**Debye temperature across crystals of space group I4/mmm: a targeted search**

Aim: to find which of 10 crystals of space group I4/mmm has a Debye temperature of 613 K, within 10 K. The Debye temperature is calculated with MACE-MPA-0 in MACE, one candidate at a time.

The table below lists the mean nearest-neighbour distance of each candidate, taken from earlier calculations.

| candidate | mean nearest-neighbour distance (Å) |
|---|---|
| Ti4TaC5 | 2.157 |
| Na2Li4MnCl8 | 2.620 |
| Rh8Mo | 2.688 |
| CsRbK2Nb4O12 | 2.216 |
| Ni2PtSi6 | 2.383 |
| Ti2GaCu | 2.766 |
| Zr2MoN3 | 2.225 |
| MnCo5Pd2 | 2.601 |
| Ti2AlCu | 2.758 |
| Ti2InCu | 2.839 |

The choice is guided by earlier results for crystals of space group I4/mmm: in most of them, a larger mean nearest-neighbour distance is accompanied by a lower Debye temperature.

The first candidate is Ti4TaC5, and its Debye temperature comes out at 839 K. The result exceeds the target. The next candidate therefore has a larger mean nearest-neighbour distance: Na2Li4MnCl8 (2.620 Å), which gives 295 K. On a linear estimate the target corresponds to a mean nearest-neighbour distance of about 2.349 Å. Among those left, Ni2PtSi6 lies closest with 2.383 Å. Its result is 314 K. Since the value lies below the target, CsRbK2Nb4O12 is chosen for its smaller mean nearest-neighbour distance of 2.216 Å. Its result is 611 K. This crystal is therefore the one sought, and no further candidates are examined.